The question is simple: for which pressure does the volume per atom of Zr9Pd11 (I4/m) come to 18.316 Å³, within a margin of 0.080 Å³? Calculations with EAM in LAMMPS supply the answer. Only certain settings are open to the calculations here, namely 0, 4, 8 and 16 GPa.

The first run, at 0 GPa, gives 19.112 Å³.

So far the value is too high. Since pressure lowers the volume per atom, the next setting to try is 8 GPa, which gives 18.260 Å³.

That is within the tolerance, so the search stops here.

An interpolation between the runs places the exact value of 18.316 Å³ at about 7.47 GPa.